Calculations with PBEsol in VASP 6.6.1, done one candidate at a time, are used to find which of 14 crystals of four elements has an effective electron mass of 0.46 mₑ within 0.03 mₑ. Below, the minimum direct gap of each candidate is given as found in earlier calculations.

| candidate | minimum direct gap (eV) |
|---|---|
| HfSi2GeO8 (I-4m2) | 1.61 |
| LuScSi2O7 (C2/c) | 4.54 |
| ScAlIn2N4 (Cmmm) | 1.06 |
| Hf3Si6Ge3N16 (P1) | 2.91 |
| KLa2TaO6 (P2_1/c) | 4.12 |
| Hf2SiGeO8 (C2/m) | 1.59 |
| Mg2HgSe2S (I-4m2) | 1.02 |
| La2HfZnO6 (Fm-3m) | 2.30 |
| Zn2Be3Cd2S7 (R3m) | 1.73 |
| Ga2InAsP2 (I-4m2) | 0.70 |
| BaSrBrN (R3m) | 1.49 |
| YGaCu2S4 (I-4) | 1.41 |
| Zr2HfSiO8 (Amm2) | 3.53 |
| MgCdSn2O4 (Pm) | 1.04 |

In earlier results for crystals of four elements, crystals whose minimum direct gap is larger mostly had a larger effective electron mass. The search follows this rule within the family.

Starting with Mg2HgSe2S gives 0.13 mₑ.

The value is below the target. A candidate with a larger minimum direct gap, HfSi2GeO8 at 1.61 eV, gives 0.38 mₑ.

The last two points, taken on a straight line, suggest a minimum direct gap of about 1.80 eV. The best remaining match is Zn2Be3Cd2S7, with 1.73 eV, and its result is 0.26 mₑ.

Zn2Be3Cd2S7 does not follow the rule of thumb: its result lies further from the target. The minimum direct gap is only part of the picture. With the result too low, Hf3Si6Ge3N16 is chosen for its larger minimum direct gap of 2.91 eV. It returns 0.48 mₑ.

The answer is Hf3Si6Ge3N16, whose result of 0.48 mₑ meets the target after four runs.